**Which of the crystals that contain tin has the wanted band gap**

This record follows a search through 15 crystals that contain tin for a band gap of 4.391 eV, within 0.200 eV. Each candidate is calculated in turn with GLLB-SC, using GPAW. Before these calculations, all structures had been relaxed with PBEsol. The table below gives the mean atomic mass of every candidate, which is known beforehand.

```
candidate         structure  mean atomic mass (u)
Ge5SnTe6                 Pm                 104.0
SiGeSnN4                 Cm                  39.4
Zn2SnS3                P3m1                  57.6
SnPBr                    Cm                  76.5
TiSnPb2O6              P4mm                  67.7
SnSiO4              P-42_1m                  35.1
WSnO5                  I4mm                  54.6
Si2SnO6                C222                  30.1
Si4Ge5Sn                 Cm                  59.4
Si4SnC5                 I-4                  29.1
ScSnSbS4              I-4m2                  59.1
CdSnO3                  R-3                  55.8
SnO2                 P3_221                  50.2
GeSnC2                   Cm                  53.8
CaSnO3     cubic perovskite                  41.4
```

The choice is guided by what earlier results show for crystals that contain tin: where the mean atomic mass is higher, the band gap is mostly smaller.

For the first candidate, GeSnC2, the band gap comes out as 2.744 eV.

The value lies below the target. The next candidate, SnSiO4, has a lower mean atomic mass of 35.1 u and yields 4.401 eV.

This is the crystal we were looking for, and the search ends here.